The question is which biaxial strain in the (111) plane gives CdSe (zinc blende) a mean nearest-neighbour distance of 2.636 Å, to within 0.001 Å. I answered it with PBE+D3(BJ) calculations in Quantum ESPRESSO. Runs are only available at -1.5, -0.75, 0, +0.75 and +1.5 %.

The first run, at +0.75 %, gives 2.654 Å. The value is too high, and since stretching a crystal usually moves its atoms apart, the next run uses 0 %. It gives 2.650 Å. That moved the right way but too little. At -1.5 % I get 2.635 Å. That is within the tolerance, so the search stops here.